Among 12 crystals that contain sulfur, we are looking for one whose formation energy is -0.69 eV/atom, to within 0.03 eV/atom. Each candidate is calculated in turn with r2SCAN in VASP 6.6.1. The following table gives the known mean atomic mass for every candidate.

```
candidate,mean atomic mass (u)
MnSO4 (Cmcm),25.2
ZnCu2SiSe3S (P1),61.2
Pb4Te2SeS (C2/m),149.4
Zn2Cd2HgS5 (R3m),71.6
Pb3TeSeS (P3m1),143.4
Zn4Hg5Te6S3 (P1),118.1
Mg4ZnHgSe2S4 (Cm),54.1
Pb4TeSeS2 (P2/m),137.4
Pb8Se5S3 (C2/m),134.3
CsRbPt3S4 (Cmcm),103.5
YNbCS (R3m),56.5
Cd7Se3S4 (R3m),82.3
```

When choosing among crystals that contain sulfur, it helps that a higher mean atomic mass has mostly gone with a higher formation energy in earlier results for such crystals. We let this guide the search.

1. We begin with Pb4TeSeS2, which gives -0.61 eV/atom.
2. The value lies above the target, so we turn to Pb8Se5S3, whose mean atomic mass of 134.3 u is lower. It comes out at -0.68 eV/atom.

So this crystal is the one we were searching for, and we can stop here.